### Finding the biaxial strain in the (001) plane that gives AgAu2Pt3 (C2) a chosen density

We want the biaxial strain in the (001) plane at which AgAu2Pt3 (C2) has a density of 19.09 g/cm³, within 0.02 g/cm³. To find it, runs are made with PBEsol in the unnamed plane-wave code. Runs are possible at -0.8, 0, +0.8 and +1.6 % and at no other settings.

A first calculation at 0 % yields 18.95 g/cm³. The current value is too low. It is known that stretching a crystal usually lowers its density, so the appropriate next step is −0.8 %, for which the value is 19.10 g/cm³.

Since this is close enough to 19.09 g/cm³, the search ends at this point. An interpolation between the runs puts the point of exactly 19.09 g/cm³ at roughly −0.747 %.